The lattice parameter a of KSc2CuO4 (C2/m) was calculated with Quantum ESPRESSO at the PBEsol level for several values of the pressure, until a value of 12.80 Å was reached within 0.04 Å. Runs can be performed only at the settings 0, 2, 4 and 8 GPa, and no intermediate values are accessible.

A first run at 0 GPa gave 13.18 Å. The value obtained so far was too high. Since pressure usually shortens the lattice parameters, the search moved to 2 GPa, which gave 12.97 Å.

From a straight line through the two most recent points, the target is expected at about 3.6 GPa. The run at 4 GPa, the nearest available setting, yielded 12.78 Å. Agreement within the tolerance was thereby reached after three runs, and the search was ended.